### Locating a crystal with a given formation energy among crystals of four elements

Among 14 crystals of four elements, the one with a formation energy of -2.24 eV/atom, within 0.09 eV/atom, is sought. The formation energy is calculated for one candidate at a time, with PBEsol in VASP 6.6.1.

The mean nearest-neighbour distance of each candidate is known from earlier calculations. The values are listed below.

| candidate | structure | mean nearest-neighbour distance (Å) |
|---|---|---|
| MgHg4Se4S | Imm2 | 2.60 |
| BaSc2ZrO6 | P4/mmm | 2.13 |
| GaCd2AgTe4 | I-42m | 2.70 |
| Ti2AlBiO6 | P4/mmm | 2.09 |
| TiNbSiC | R3m | 2.27 |
| K4Li4TeS3 | I4mm | 2.77 |
| SrMnWO6 | P312 | 1.97 |
| LiCdPdSn | F-43m | 2.81 |
| Co3Ge2SeS | R3m | 2.26 |
| AlGaFe2Co4 | P4/nmm | 2.44 |
| Ti2Nb2CN3 | Cmmm | 2.14 |
| ZrHfGe2O8 | P-4m2 | 1.93 |
| MgZn2CdO4 | P1 | 1.98 |
| Zr2GeSnO8 | Pmm2 | 2.00 |

It has been found for crystals of four elements that, where the mean nearest-neighbour distance is larger, the formation energy is mostly higher as well. This guides the search.

1. For GaCd2AgTe4, taken first, a formation energy of -0.30 eV/atom is found.
2. The result is too high. A smaller mean nearest-neighbour distance is therefore sought. Ti2AlBiO6 is chosen (2.09 Å), and it gives -2.18 eV/atom.

The crystal sought has therefore been found.